The aim is to find the share of Se replaced by S that brings the volume per atom of MgZn2CdSe4 (Cm) to 22.04 Å³, within 0.20 Å³. Each run is a PBEsol calculation in GPAW. For reference, the available settings are 0, 25, 50, 75 and 100 %, and no others.

We begin at 25 %, which gives 23.81 Å³. The value is above the target, and a single run cannot tell the direction, so we try 75 % next. The result is 22.12 Å³. The result meets the target within the tolerance, which ends the search after two runs.